Share of B replaced by Al required for a target maximum zone-centre vibration frequency in B2AsP (P-4m2)

The aim is to find the share of B replaced by Al at which the maximum zone-centre vibration frequency of B2AsP (P-4m2) reaches 693 cm⁻¹, within 20 cm⁻¹. This is determined from PET-OMat-S calculations in UPET. Results can be obtained for 0, 25, 75 and 100 %, and for no setting in between or beyond.

The search begins at 100 %, which gives 404 cm⁻¹. Starting from an extreme setting gave a value that is too low. That leaves settings on one side only, and the next run, with 25 %, gives 687 cm⁻¹. This meets the target within the tolerance. The search ends after two runs.